This search covers 11 single layers that contain tellurium and looks for an ionisation energy of 5.42 eV within 0.08 eV, using LDA as implemented in GPAW 26.7.0 for one candidate after another. Before these calculations, all structures had been relaxed with r2SCAN+D3(BJ). Earlier calculations give the band gap for each candidate, as listed below.

| candidate | band gap (eV) |
|---|---|
| Hg4TeSO8 | 2.2 |
| Bi3SbTe3Se3 | 0.8 |
| HgPbTe2 | 0.5 |
| Al2GaTe3 | 1.7 |
| CdMoTeO6 | 3.1 |
| CrGeTe3 | 0.3 |
| Ga5InTe6 | 1.4 |
| Bi2Sb4Te9 | 0.7 |
| AlTe | 1.8 |
| Hf2TeSeS2 | 0.0 |
| BiSbTe2Se | 0.7 |

A useful guide for single layers that contain tellurium: in earlier results, a larger band gap mostly came with a higher ionisation energy. We choose candidates with this in mind.

Our first calculation is for BiSbTe2Se: 5.21 eV.

Since we fell short, we look for a larger band gap. Bi3SbTe3Se3, at 0.8 eV, gives 5.49 eV.

This is within the tolerance, so the search ends with this crystal after two runs.